Among 10 crystals that contain tungsten, one with a formation energy of -0.08 eV/atom, within 0.02 eV/atom, is sought. The formation energy is calculated for one candidate after another with PET-OMat-S in UPET. Earlier calculations give the following values of the mean nearest-neighbour distance for the candidates.

| candidate | mean nearest-neighbour distance (Å) |
|---|---|
| Ta2W4C3N3 (Cm) | 2.20 |
| HfWC2 (P-6m2) | 2.15 |
| ZrTiWC (P-6m2) | 2.37 |
| TaW2Mo (Cmm2) | 2.74 |
| GaW4S8 (F-43m) | 2.35 |
| ZrWC (P3m1) | 2.19 |
| Ta2WCN2 (Pm) | 2.09 |
| PtW (P4/nmm) | 2.74 |
| RhW (CsCl type) | 2.71 |
| AlWAs (I4mm) | 2.68 |

It is known from earlier results for crystals that contain tungsten that the formation energy is mostly higher when the mean nearest-neighbour distance is larger. The search is directed accordingly. GaW4S8 is calculated first and yields -0.67 eV/atom. This is too low, so a crystal with a larger mean nearest-neighbour distance is taken next: TaW2Mo, with 2.74 Å. It gives -0.06 eV/atom. A value of -0.06 eV/atom is obtained for TaW2Mo, which meets the target. In total, two runs were made.